The question is at which share of Mg replaced by Zn the lattice parameter a of MgSe (rock salt) reaches 5.539 Å, within 0.007 Å. This is answered by calculations with optB88-vdW in CP2K. It should be kept in mind that calculations are possible at 0, 25, 50, 75 and 100 % and at no other settings.

At 75 %, a value of 5.443 Å is obtained. Too low a value is obtained. To find the direction, a further run was made at 25 %, with a result of 5.510 Å. A linear estimate from the last two runs puts the target at about 3 %. The closest setting available, 0 %, was used and gives 5.540 Å. With this, the tolerance is satisfied and the search was stopped.

All runs described above are listed below in the order in which they were carried out.

| share replaced (%) | a (Å) |
|---|---|
| 75 | 5.443 |
| 25 | 5.510 |
| 0 | 5.540 |